Our aim is to tune the biaxial strain in the (10-10) plane until the maximum zone-centre phonon frequency without LO shift of MgZnO2 (R3m) equals 547 cm⁻¹ within 1 cm⁻¹, with every step computed using PET-OMAD-S in UPET 0.3.1. A run is possible at each of -2.25, -1.5, -0.75 and 0 %, and these are the only settings we can use.

The first run, at 0 %, gives 535 cm⁻¹. With the first setting at the end of the range giving a value that is too low, there is only one direction left in which to look. The search therefore continues with -0.75 %, which yields 541 cm⁻¹. If the last two results are joined by a straight line, the target falls at about -1.50 %. The closest setting on offer is -1.5 %, which gives 547 cm⁻¹. With this result inside the tolerance, the search stops, having taken three runs in total.